# Finding the pressure that gives Ta4CN3 (R-3m) a set volume per atom

Using PBEsol in VASP, we searched for the pressure giving a volume per atom of 10.57 Å³ for Ta4CN3 (R-3m), to within 0.01 Å³. Only the settings 0, 2.5, 5 and 7.5 GPa were accessible to the calculations.

The first run, at 0 GPa, gave 10.66 Å³.

So far the value had been too high. As pressure lowers the volume per atom, the search continued at 2.5 GPa, where the result was 10.58 Å³. The value was within the tolerance, which ended the search.